# Target shortest interatomic distance of AlN (zinc blende): search over the isotropic strain

The shortest interatomic distance of AlN (zinc blende) is to be brought to 1.915 Å, within 0.004 Å, by choosing the isotropic strain. Calculations use PBE in the unnamed code. Only the settings -2, -1, -0.5, 0, +0.5, +1, +1.5, +2, +2.5 and +3 % are available for calculation.

At +2.5 %, the first run yields 1.954 Å. The search has so far given a value that is too high. We used the fact that stretching the lattice lengthens the bonds to choose the next setting. That setting is +1.5 %. The result is 1.935 Å. A linear estimate from the last two runs places the target near +0.45 %. The run at +0.5 %, the nearest available setting, gives 1.916 Å. This is within the tolerance. The search is complete.